**Searching crystals of space group P-3m1 that contain antimony for a chosen elastic constant C12**

Among 10 crystals of space group P-3m1 that contain antimony, we looked for one with an elastic constant C12 of 37.44 GPa, allowing 1.00 GPa, and evaluated the candidates one by one with PBEsol in VASP.

Earlier calculations provide the formation energy for the candidates, as summarised in the table.

| candidate | formation energy (eV/atom) |
|---|---|
| LiSbS2 | -0.6660 |
| CaHg2Sb2 | -0.3288 |
| CaSn2Sb2 | -0.2592 |
| CaPb2Sb2 | -0.2781 |
| CaZn2Sb2 | -0.4324 |
| CuPtSb2 | -0.2738 |
| CaMg2Sb2 | -0.7198 |
| AlIn2SbP2 | -0.1035 |
| Mg3Sb2 | -0.3709 |
| BaCa2Sb2 | -1.0573 |

In earlier results for crystals of space group P-3m1 that contain antimony, the elastic constant C12 was mostly higher where the formation energy was higher. The search uses this as a guide.

We started with Mg3Sb2, which gives 39.54 GPa.

This is too high, so we turned to a crystal with a lower formation energy: CaZn2Sb2, whose formation energy is -0.4324 eV/atom, gives 36.88 GPa.

This lies within the tolerance around the target of 37.44 GPa, so this crystal is the one sought, found after two runs.